# Which of the crystals that contain gallium has the wanted entropy at 298 K

Among 9 crystals that contain gallium, I looked for one with an entropy at 298 K of 36 J/(K·mol of atoms) to within 1 J/(K·mol of atoms), running PET-OMAD-S in UPET 0.3.1 on one candidate after the other.

Earlier calculations already provide the volume per atom of all candidates:

| candidate | structure | volume per atom (Å³) |
|---|---|---|
| Sr3Ga3SiGe2H3 | R3 | 18.38 |
| Ga3InP4 | P-43m | 21.38 |
| Ga2CoRu | P4/mmm | 12.46 |
| Al2GaP3 | I-4m2 | 20.35 |
| AlGaIn2As4 | P-42m | 25.43 |
| Sc2GaInN4 | R-3m | 11.06 |
| Sr3Ga3Si2GeH3 | R3 | 18.21 |
| BaGaSnH | P3m1 | 23.16 |
| AlGa3Sb4 | P-43m | 28.67 |

Earlier results for crystals that contain gallium show that those with a larger volume per atom mostly have a higher entropy at 298 K. That guides the choice of the next candidate. I started with Al2GaP3 and got an entropy at 298 K of 23 J/(K·mol of atoms). The result is below the target, so I moved to a crystal with a larger volume per atom, namely AlGa3Sb4 at 28.67 Å³. It gives 38 J/(K·mol of atoms). The result is above the target, so I moved to a crystal with a smaller volume per atom, namely AlGaIn2As4 at 25.43 Å³. It gives 36 J/(K·mol of atoms). With this result inside the tolerance, the search is complete after three runs.